Calculations with PBEsol in GPAW 26.7.0 are used to find the biaxial strain in the (10-10) plane at which the in-plane stress of Rh3Si2 (P-3m1) comes to 8.4 GPa, to within 1.0 GPa. Calculations are available only at -3, -1.5, +1.5 and +3 %.

At -1.5 %, the starting point, the calculation gives -5.0 GPa. The value obtained so far is too low. Since more stretching needs more tensile stress, the next setting is +3 %, which gives 8.6 GPa. The target of 8.4 GPa is thus reached at +3 %, where the calculation gives 8.6 GPa.